The question for ZnCd3Se3S (Pm) is at which biaxial strain in the (001) plane its minimum direct gap reaches 0.602 eV, within 0.009 eV. We answer it with PBE calculations in VASP. We can run the calculation at 0, +0.8, +1.6 and +2.4 %, but not at settings between these values.

The first run, at +1.6 %, gives 0.532 eV. Too low, and with one run we do not know in which direction to change the setting. The second run, at 0 %, gives 0.644 eV. From a linear estimate through the last two points, the target lies near +0.60 %. We ran the closest available setting, +0.8 %, and obtained 0.596 eV. That result falls inside the tolerance, and the search ends after three runs.

Here is the full list of runs described in this section, in the order in which they were carried out.

| strain (%) | minimum direct gap (eV) |
|---|---|
| 1.6 | 0.532 |
| 0 | 0.644 |
| 0.8 | 0.596 |